Calculations with PBE in VASP were used to determine the pressure at which Al4CuPt (P4/mmm) attains a volume per atom of 17.15 Å³, within 0.04 Å³. Within this study, runs can be made at 0, 2, 4 and 6 GPa and at no other setting.

We started at 4 GPa, which gives 16.53 Å³. At this stage the result was too low. It is known that pressure lowers the volume per atom, so 2 GPa was chosen next, giving 16.81 Å³. A straight line through the last two runs reaches the target at about -0.4 GPa. The nearest available setting, 0 GPa, gives 17.12 Å³. No further settings were tried, as this value falls within the tolerance. The search thus required three runs.